Setting biaxial strain in the (0001) plane for a target volume per atom in AlBAsN (R3m)

The question is at which biaxial strain in the (0001) plane the volume per atom of AlBAsN (R3m) reaches 12.16 Å³, within 0.03 Å³. Calculations with revPBE in VASP 6.6.1 answer it. The permitted settings are -3, -2, -1 and 0 %. Runs at other settings are not possible.

At 0 % the result is 12.81 Å³. It is known that stretching a crystal usually gives it more volume. The value reached so far is too high. The next run therefore uses -2 %. Its result is 12.37 Å³.

The last two runs define a straight line. It meets the target at about -3.0 %. At -3 %, the nearest setting, the value is 12.16 Å³. The result matches the target of 12.16 Å³ within the tolerance. The search stops after three runs.